The question here is which share of Pt replaced by Ir brings the mean nearest-neighbour distance of Pt (fcc) to 2.752 Å, with a tolerance of 0.003 Å. The runs were done with PBEsol in Quantum ESPRESSO 7.5. The set of possible settings is limited to 0, 25, 50, 75 and 100 %.

Our first run is at 100 %. It yields 2.708 Å. An extreme setting was used first, and the result was too low. The remaining candidates all lie on one side of it. Next is 50 %, with a result of 2.734 Å. A straight line through the last two runs reaches the target at about 15 %. The nearest available setting is 25 %, which gives 2.752 Å. This meets the target of 2.752 Å within the tolerance, so no further runs are needed. In total the search took three runs.